Screening crystals with the spinel structure for a target minimum direct gap

This search covers 10 crystals with the spinel structure and targets a minimum direct gap of 6.18 eV within 0.10 eV. The minimum direct gap is calculated for each candidate in turn, with r2SCAN in GPAW.

Earlier calculations provide the following mean nearest-neighbour distances for the candidates.

| candidate | mean nearest-neighbour distance (Å) |
|---|---|
| ZnRh2O4 | 2.009 |
| CaCo2Se4 | 2.487 |
| MgGa2O4 | 1.981 |
| MgAl2Se4 | 2.553 |
| Y2ZnSe4 | 2.598 |
| MgSc2S4 | 2.490 |
| MgAl2O4 | 1.926 |
| CaAl2S4 | 2.490 |
| CaCo2O4 | 1.973 |
| MnAl2O4 | 1.942 |

Since earlier results for crystals with the spinel structure mostly pair a larger mean nearest-neighbour distance with a smaller minimum direct gap, we choose candidates accordingly.

1. The first candidate is CaCo2O4, with a minimum direct gap of 1.83 eV.
2. Since the value falls short, we try MgAl2O4, whose mean nearest-neighbour distance is smaller at 1.926 Å. It gives 6.16 eV.

The search ends here, since this crystal is the one that matches 6.18 eV.